This section finds the biaxial strain in the (0001) plane giving Sc2Te2Se (R-3m) a band gap of 0.602 eV, within 0.005 eV, using r2SCAN+rVV10 calculations in the unnamed plane-wave code. The permitted settings are 0, +0.8, +1.6 and +2.4 %. No other values can be requested.

A first calculation at 0 % gives 0.444 eV. After the first run, at a boundary setting, the value fell short of the target. The search continues on the one remaining side with +0.8 %, which yields 0.546 eV.

From the last two points, a straight line predicts the target at about +1.24 %. Running at +1.6 %, the nearest available value, gives 0.600 eV. The result matches 0.602 eV within the tolerance. The search ends after three runs.